Finding a crystal with a given electron affinity among films that contain oxygen

Here the task was to find, among 9 films that contain oxygen, a crystal with an electron affinity of 3.38 eV (tolerance 0.04 eV). We worked through them one by one with LAK calculations in VASP 6.6.1. The structures we used had already been relaxed with PBE, a different method from the one used here.

Earlier calculations had already given us the band gap of all the candidates. They are listed here.

\begin{tabular}{lrrr}
\hline
candidate & crystal structure & film & band gap (eV) \\
\hline
Nb2O5(100) & C2/m & 19.4 Å & 1.9 \\
SiGeO4(010) & Cmmm & 15.5 Å & 2.8 \\
Mg2SO(110) & P4/mmm & 19.4 Å & 3.9 \\
Al2O3(10-11) & R-3c & 7.9 Å & 4.4 \\
Ta2O5(010) & Pmmn & 19.7 Å & 1.6 \\
HfTiO4(010) & P2\_1/m & 7.3 Å & 4.0 \\
LaSbSe2O(100) & P4/nmm & 8.1 Å & 1.1 \\
NbNO(110) & I4\_1md & 7.0 Å & 2.2 \\
GdVO4(110) & I4\_1/amd & 5.1 Å & 3.5 \\
\hline
\end{tabular}

The choice was guided by earlier results for films that contain oxygen, where those with a larger band gap mostly had a smaller electron affinity.

The search began with SiGeO4(010), at 5.31 eV. It was too high, so we went for a crystal with a larger band gap. That was Al2O3(10-11), at 4.4 eV, and it came out at 3.38 eV. So this crystal was the one, and the search ended.